Which of 8 crystals that contain lead has a band gap of 0.861 eV, within 0.100 eV? I calculate the band gap one candidate at a time with r2SCANh in VASP. The crystal structures were relaxed beforehand with r2SCAN. Known values of the mean atomic mass for the candidates:

| candidate | mean atomic mass (u) |
|---|---|
| Au2Pb (I4_1/amd) | 200.4 |
| CaZrHfPbO6 (R3m) | 61.3 |
| Au4GePb (I-4m2) | 178.0 |
| Pb4Se3S (P-6m2) | 137.2 |
| Ge2PbS3 (Immm) | 74.8 |
| Pb2SeS (R-3m) | 131.4 |
| HfTiPb2O6 (Fm-3m) | 73.7 |
| Ge2PbSe3 (Immm) | 98.2 |

Among crystals that contain lead, a higher mean atomic mass has mostly gone with a smaller band gap in earlier results. This guides which candidate I try next. The search begins with Ge2PbS3, with a band gap of 0.459 eV. The result is below the target. Next is CaZrHfPbO6, whose mean atomic mass is lower at 61.3 u. It gives 4.924 eV. Drawing a straight line through the last two points, I expect the target at a mean atomic mass of roughly 73.6 u. I pick HfTiPb2O6 (73.7 u) and get 3.622 eV. After three runs, I find no untried candidate with a mean atomic mass between 73.7 u and 74.8 u, which is the range where the results so far and the search rule place the wanted crystal. The closest result was that of Ge2PbS3, at 0.459 eV.